For Si (diamond), we look for the share of Si replaced by Sn that gives a lattice parameter a of 6.1044 Å within 0.0500 Å, using PET-OMAD-S calculations in UPET 0.3.1. Runs are possible only at 0, 12.5, 62.5, 75 and 100 %, and the search therefore stays within this set.

We begin with a run at 12.5 %. It gives 5.5665 Å. This is too low, and one run does not show which way to go, so we make a second run at 75 %. It gives 6.2589 Å. A linear estimate from the last two runs places the target near 61 %. We run at 62.5 %, the closest setting available, and obtain 6.1271 Å. This lies within the tolerance, and the search ends after three runs.